# A target mean nearest-neighbour distance among crystals of space group Amm2

Among 13 crystals of space group Amm2, we seek one with a mean nearest-neighbour distance of 2.1862 Å, allowing a deviation of 0.0300 Å. Each candidate is calculated separately with PBEsol, using SIESTA 5.4.2. Before any calculation of the target property, the mean atomic mass of every candidate was already available, as listed below.

```
candidate,mean atomic mass (u)
V3B2C,31.1
Ba2CaHf3O9,66.3
Al2In4B2Sb7As,91.4
BaSrHf2O6,67.8
BaSrRu2O6,52.3
Ta3B2C,96.1
Ni2Cu3AgSn2,81.7
CaZr2PbO6,52.6
PbZrO3,69.3
Sr4Bi2PN,101.7
TaWMo2P4,85.1
Nb3B2C,52.1
TiCrH,33.6
```

For crystals of space group Amm2, earlier results show that the mean atomic mass and the mean nearest-neighbour distance mostly rise together, with a higher mean atomic mass usually meaning a larger mean nearest-neighbour distance. This pattern guided which candidates were tried.

The first candidate is BaSrRu2O6, which gives 2.1124 Å. Since the value lies below the target, the search moves to a higher mean atomic mass and takes Ba2CaHf3O9 (66.3 u), which yields 2.1790 Å. That result matches the target of 2.1862 Å, so this crystal is the one that was sought.